The aim of this search is to find the biaxial strain in the (001) plane at which the density of ZrGeO4 (I4_1/a) reaches 6.172 g/cm³, within 0.010 g/cm³. Each run is an HSE06 calculation in the unnamed plane-wave code. Only the settings -1.5, -0.75, 0, +0.75 and +1.5 % can be computed.

At +1.5 %, the first calculation gives 5.964 g/cm³.

The next setting follows from the fact that stretching a crystal usually lowers its density. Since the value so far is too low, the run is made at +0.75 %, and the result is 6.015 g/cm³.

A straight line through the last two runs reaches the target at about −1.56 %. The nearest available setting is −1.5 %, which gives 6.169 g/cm³.

With this result inside the tolerance, the workflow stops, having used three runs in total.